This section seeks, among 12 crystals that contain oxygen, a crystal whose density equals 4.723 g/cm³ to within 0.100 g/cm³, with each candidate calculated in turn using PET-OMat-S as implemented in UPET.

Each candidate's mean atomic mass is available beforehand and is given in the following table.

```
candidate  structure  mean atomic mass (u)
CoCO3           R-3c                  23.8
BaSrV2O6       P-6m2                  42.3
ScRuBi2O6         R3                  66.0
CrO2          P4_2nm                  28.0
Sr2MnTeO6       I4/m                  45.4
ReW2O9         P-3m1                  58.2
SrHfAl2O6       Imm2                  41.6
Gd2Ti2O7       Fd-3m                  47.5
LaGe2BiO6       R-3m                  58.9
YCuO2       P6_3/mmc                  46.1
CaFe4O8         R-3m                  30.1
CrReW2O12     I4/mmm                  49.9
```

For crystals that contain oxygen, earlier results indicate that a higher mean atomic mass mostly comes with a higher density. This relation is used to direct the search.

The search begins with CrReW2O12, whose density comes out as 5.948 g/cm³. Because the value exceeds the target, BaSrV2O6 is tried next, since its mean atomic mass of 42.3 u is lower. It returns 5.065 g/cm³. A linear estimate from the two latest results gives a mean atomic mass of about 39.4 u for the target, and SrHfAl2O6, which at 41.6 u comes nearest among the remaining crystals, gives 6.525 g/cm³. Against the rule of thumb, SrHfAl2O6 takes the value further from the target, so the mean atomic mass evidently does not decide the outcome on its own. The search goes on from here. With the value too high, the next choice is CoCO3, which has a lower mean atomic mass of 23.8 u and gives 4.079 g/cm³. Drawing a straight line through the two most recent results places the target near a mean atomic mass of 28.5 u, so CrO2, the closest of those left at 28.0 u, is calculated next and yields 4.655 g/cm³. It follows that this is the crystal being looked for, found after five runs.